# Finding the biaxial strain in the (11-20) plane that gives InTlP2 (R3m) a chosen maximum zone-centre phonon frequency without LO shift

Calculations with PBE in the unnamed plane-wave code are used to find out at which biaxial strain in the (11-20) plane the maximum zone-centre phonon frequency without LO shift of InTlP2 (R3m) equals 304.8 cm⁻¹, within 1.0 cm⁻¹. Only the following settings are available for runs: -2, -1, 0, +1 and +2 %.

The run at 0 % comes first and gives 298.4 cm⁻¹. We are below the target and do not yet know in which direction the value rises, so a second run is made at -2 %. It yields 312.5 cm⁻¹. The linear estimate from the last two runs is about -0.9 %. The nearest setting we can use is -1 %, and it yields 305.5 cm⁻¹. That is within the tolerance, and the search is complete.